At which biaxial strain in its plane does the minimum direct gap of ZnPbTe2 (single layer) reach 1.396 eV, within 0.010 eV? Calculations with PBE in GPAW are used to find it. Runs are possible at -0.5, 0, +0.5 and +1 % only.

The search begins at +0.5 %, which gives 1.304 eV. The value is too low, and a single point gives no direction. A second run at +1 % gives 1.215 eV. From the last two runs, a linear estimate gives roughly -0.02 %. The closest setting that can be used is 0 %. It yields 1.397 eV. This matches the target within tolerance. Three runs in total.